I want the volume per atom of Cd2HgS3 (P3m1) to come to 25.45 Å³, within 0.10 Å³, and I search for the share of S replaced by Se that achieves this with Stillinger-Weber calculations in LAMMPS 22 Jul 2025. For this exercise, runs are possible at 0, 16.7, 66.7, 83.3 and 100 % only.

At 0 %, the first result is 24.93 Å³.

My first run already used a setting at one end of the range, and its value came out too low. That leaves only settings on one side, so I try 16.7 % next. It gives 25.39 Å³.

This is within the tolerance of the target, so I stop here after two runs.